The task is to identify, among 13 crystals that contain bromine, a crystal whose density equals 2.949 g/cm³ within 0.200 g/cm³. Calculations are performed with rev-vdW-DF2 in VASP 6.6.1 for one candidate at a time.

The table below gives the known mean atomic mass of all candidates.

| candidate | mean atomic mass (u) |
|---|---|
| Ru2Br3Cl3 (Amm2) | 68.5 |
| PtBrCl (Cc) | 103.5 |
| W4As4I3Br (Pm) | 124.6 |
| Na4BrCl3 (Pm-3m) | 34.8 |
| CrFeBr3Cl3 (R3) | 56.7 |
| KInBrCl (Amm2) | 67.3 |
| WMoBr4O4 (Pm) | 66.3 |
| InBr3 (R-3) | 88.6 |
| PbBr2 (Cmce) | 122.3 |
| SiPBr (Ima2) | 46.3 |
| SnPbBr2O2 (P4mm) | 86.3 |
| BaIBr (P3m1) | 114.7 |
| Ga2BiBr (R3m) | 107.1 |

Since earlier results for crystals that contain bromine show a higher density mostly accompanying a higher mean atomic mass, this relation serves as a guide in the search. We begin with PbBr2, and the calculation gives 5.617 g/cm³. Because the last result is too high, we move to SnPbBr2O2, whose mean atomic mass of 86.3 u is lower. The calculation yields 6.935 g/cm³. With SnPbBr2O2 the value moved in the wrong direction, so the mean atomic mass alone does not decide the result. Nevertheless, the search is continued. Because the last result is too high, we move to SiPBr, whose mean atomic mass of 46.3 u is lower. The calculation yields 2.893 g/cm³. With this value inside the tolerance, the crystal sought has been found, and the search ends after three runs.